**A target band gap for ZnSe (zinc blende) and the biaxial strain in the (001) plane that yields it**

This search concerns ZnSe (zinc blende). We want its band gap to come to 2.17 eV, within 0.01 eV, by choosing the biaxial strain in the (001) plane. Each setting is calculated with G0W0@PBE in VASP. Before these calculations, all structures were relaxed with PBEsol. The calculations can be done only at -2, -1, 0, +1 and +2 %.

At −1 %, the first run gives 2.37 eV. Too high so far. A single run cannot show the direction. We therefore try 0 %, which gives 2.36 eV.

The step went in the right direction. It was not large enough. At +1 % we get 2.27 eV. Draw a straight line through the last two results. It meets the target near +2.1 %. The closest setting we can use is +2 %, which gives 2.17 eV. This result matches 2.17 eV within the tolerance. So the search is complete.